**Finding a target band gap among films that contain aluminium**

The question here was which of the 13 films that contain aluminium reaches a band gap of 1.1 eV to within 0.1 eV. I used r2SCAN in the unnamed plane-wave code and calculated the candidates one after the other.

The table below lists the mean nearest-neighbour distance of each candidate, taken from earlier calculations.

\begin{tabular}{lrrr}
\hline
candidate & crystal structure & film & mean nearest-neighbour distance (Å) \\
\hline
MnAl2Ni(110) & P4/mmm & 7.9 Å & 2.47 \\
Al2SbP(11-20) & P3m1 & 18.4 Å & 2.43 \\
AlGa3InP5(11-20) & R3m & 5.9 Å & 2.35 \\
Al3Cu(010) & C2/m & 7.0 Å & 2.61 \\
AlInO3(10-10) & P6\_3/mmc & 11.3 Å & 1.91 \\
AlGa2In2P5(010) & Cm & 7.9 Å & 2.38 \\
NbAl5(10-10) & P6\_322 & 8.7 Å & 2.71 \\
AlInCu2O4(10-10) & P-3m1 & 5.3 Å & 1.87 \\
AlIn4Sb3As2(11-20) & R3m & 6.8 Å & 2.67 \\
AlGa2As3(100) & Imm2 & 8.0 Å & 2.43 \\
Al3Cu2(11-20) & P-3m1 & 4.1 Å & 2.48 \\
Al3Fe4(001) & I4/mmm & 9.8 Å & 2.51 \\
AlGa2P3(010) & – & 12 Å, P at the surface & 2.34 \\
\hline
\end{tabular}

I chose the next candidate based on earlier results for films that contain aluminium, where a larger mean nearest-neighbour distance usually comes with a smaller band gap. I began the search with AlGa2In2P5(010) and obtained 1.6 eV. Because the result was too high, I looked for a larger mean nearest-neighbour distance and chose Al3Cu(010) at 2.61 Å. I got 0.0 eV. This was too low, so I chose a crystal with a smaller mean nearest-neighbour distance next: Al2SbP(11-20), whose mean nearest-neighbour distance is 2.43 Å. It gave 1.0 eV. So this is the crystal I was searching for, and I stopped at this point.